Setting the volume per atom of KLaCl4 (R-3m) by adjusting the share of Cl replaced by Br

Which share of Cl replaced by Br brings the volume per atom of KLaCl4 (R-3m) to 32.4 Å³, within 0.3 Å³? PBE calculations in Quantum ESPRESSO 7.5 give the answer. Runs are possible only at 0, 25, 50, 75 and 100 %.

At 50 %, the first run gives 33.9 Å³.
The result is too high. To find the direction, a second run is made at 25 %, which gives 32.4 Å³.
This is within tolerance of the target, so the search ends.